The question is at which strain along [0001] under uniaxial stress the minimum direct gap of Y3Sc3InN7 (R3m) reaches 1.04 eV, within 0.01 eV. Calculations with PBE in VASP 6.6.1 answer it. Runs are available only at -1.5, 0, +1.5 and +3 %.

The first setting is 0 %. It gives 1.01 eV.

This lies below the target. A single run cannot show the trend, so the next run is at +3 %. The result is 0.92 eV.

The last two runs, joined by a straight line, point to about −1.0 %. The next run is at −1.5 %, the nearest setting. It gives 1.04 eV.

No further runs are needed. The tolerance is met.